This section follows a search for the pressure that brings the minimum direct gap of BaZnSe2 (P3m1) to 1.368 eV, with a tolerance of 0.006 eV, based on r2SCAN+rVV10 runs in VASP. The calculations start from structures that had already been relaxed with PBE. Runs are available at 0, 0.5, 1, 1.5 and 2 GPa and at no other settings, which means the setting in question can only be one of these.

Starting at 0 GPa, the calculation gives 1.329 eV. With the first run placed at an extreme setting and its result too low, the remaining choices all lay on one side of it. The search therefore continued with 1 GPa, and the result there was 1.398 eV.

From a straight line through the last two runs, the target should be reached at about 0.57 GPa. The next run is therefore made at 0.5 GPa, the nearest setting available, and gives 1.366 eV. That is close enough to 1.368 eV to fall within the tolerance, and no further runs were needed.